Out of 13 crystals of space group Immm that contain oxygen, which has an electronic permittivity of 3.2, within 0.1? I computed candidates one after another with r2SCAN in the unnamed code.

The band gap of every candidate is already known from previous calculations:

| candidate | band gap (eV) |
|---|---|
| Hf3SnO8 | 3.4 |
| Zr3SnO8 | 3.2 |
| Hf3PbO8 | 1.9 |
| Hf3TiO8 | 3.0 |
| GeSn3O8 | 1.8 |
| SrCa2O3 | 3.4 |
| SrZn2O3 | 1.9 |
| Si3SnO8 | 4.6 |
| Hf3GeO8 | 2.9 |
| HfSi3O8 | 4.3 |
| BaSr3O8 | 3.3 |
| Ti3SnO8 | 2.2 |
| SrMg2O3 | 4.1 |

For crystals of space group Immm that contain oxygen, previous calculations show band gap and electronic permittivity mostly moving in opposite directions: a larger band gap, a lower electronic permittivity. The choice follows from that. The first candidate is SrCa2O3, with an electronic permittivity of 3.5. Too high. A larger band gap should help, so SrMg2O3 (4.1 eV) comes next and yields 3.3. It matches 3.2, which ends the search after two runs.